At which biaxial strain in the (001) plane does the mean nearest-neighbour distance of Co4NiSi10 (Immm) come to 2.3029 Å, within 0.0010 Å? This is determined with PBEsol in GPAW 26.7.0. No settings other than -1.6, -0.8, 0, +0.8 and +1.6 % were considered in the runs.

The search is started at 0 %, which gives 2.2960 Å. So far the value is too low. +1.6 % is tried next, since stretching a crystal usually moves its atoms apart. It gives 2.3022 Å. The target is thus met within the tolerance after two runs.